## Which of the films with (110) faces that contain tellurium meets the electron affinity requirement

Out of 9 films with (110) faces that contain tellurium, one with an electron affinity of 4.57 eV is wanted, within 0.06 eV. The electron affinity of each candidate is calculated separately, with LDA in GPAW 26.7.0. All calculations used structures that had been relaxed beforehand with PBEsol. Earlier calculations give the band gap of each candidate, as listed below.

```
candidate	crystal structure	film	band gap (eV)
Ge2SnPb3Te6(110)	–	10 Å, Ge at the surface	0.38
GaAgTe2(110)	I-42d	8.9 Å	1.20
BaSrTe2(110)	–	10 Å, Sr at the surface	1.54
MgCdTe2(110)	I-42d	4.6 Å	2.48
SnPbTe2(110)	–	10 Å, Sn at the surface	0.23
Hf3Sn3Te2S10(110)	–	8 Å, Te at the surface	0.26
HgTe(110)	–	12 Å, Te at the surface	0.36
BaTe(110)	–	10 Å, Ba at the surface	1.44
PbTe(110)	rock salt	11.4 Å	0.21
```

For films with (110) faces that contain tellurium, earlier results indicate that the electron affinity is mostly smaller where the band gap is larger. The choice of candidates follows this trend.

Starting with SnPbTe2(110), the calculated electron affinity is 4.09 eV.

That is too low. A candidate with a smaller band gap is needed, so PbTe(110) (0.21 eV) comes next and gives 4.56 eV.

This is the crystal the search was looking for.